The aim is to find the biaxial strain in its plane at which PtSnSe2S2 (single layer) has a maximum zone-centre phonon frequency without LO shift of 295.45 cm⁻¹, to within 0.90 cm⁻¹. Each run uses MACE-MPA-0+D3(BJ) in MACE. Calculations are available only at 0, +1.5, +3 and +4.5 %.

The first run, at 0 %, gives 313.74 cm⁻¹.

A value too high at the extreme setting leaves settings on one side only. Of these, +3 % comes next. Its result is 301.77 cm⁻¹.

By a linear estimate from the two most recent runs, the target lies at about +4.6 %. At +4.5 %, the nearest available setting, the result is 294.95 cm⁻¹.

With the target at 295.45 cm⁻¹, the result falls within the tolerance. The search therefore stops.

The runs described above are listed below in the order in which they were made.

| strain (%) | max. phonon at Γ, no LO shift (cm⁻¹) |
|---|---|
| 0 | 313.74 |
| 3 | 301.77 |
| 4.5 | 294.95 |